Candidates with a given effective electron mass from crystals that contain nitrogen

Among 9 crystals that contain nitrogen, one with an effective electron mass within 0.03 mₑ of 0.74 mₑ is sought. Calculations with PBE in CP2K are run for one candidate at a time.

From earlier calculations, the candidates have the following values of the band gap.

```
candidate  structure  band gap (eV)
ScGaInN3          Pm           0.97
Al5AsP3N          Cm           0.34
HfSi4PbN8         P1           0.99
ZrWN2O2           Pc           1.07
ScGaBN3        P-3m1           0.83
Y4GaN5          R-3m           0.60
Zr3Si3N8          R3           2.44
YIn4N5          I4/m           0.37
Al4InN5          R3m           1.30
```

The choice of candidates follows a pattern seen in earlier results for crystals that contain nitrogen: a larger band gap mostly comes with a larger effective electron mass.

The search begins with Al5AsP3N, which gives 0.19 mₑ. With the result too low, Al4InN5 follows, having a larger band gap of 1.30 eV. It gives 0.28 mₑ. Since the value is below the target, a candidate with a larger band gap is chosen: Zr3Si3N8, at 2.44 eV. Its result is 0.95 mₑ. No crystal was found. The search rule, together with the values computed so far, places the wanted band gap between 1.30 eV and 2.44 eV. None of the candidates not yet computed lies in this window. For reference, the nearest result was that of Zr3Si3N8: 0.95 mₑ.